Task: find the biaxial strain in the (0001) plane that brings the mean nearest-neighbour distance of C (R-3m) to 1.3943 Å. The result may deviate by 0.0030 Å. We compute with rev-vdW-DF2 in Quantum ESPRESSO 7.5. Only the following settings can be computed: -2, -1, 0, +1 and +2 %.

The search begins at 0 %. This gives 1.4232 Å.

The value so far is too high. We know that stretching a crystal usually moves its atoms apart. The next setting is therefore -2 %. It gives 1.3947 Å. The target of 1.3943 Å is met within the tolerance. The search stops here.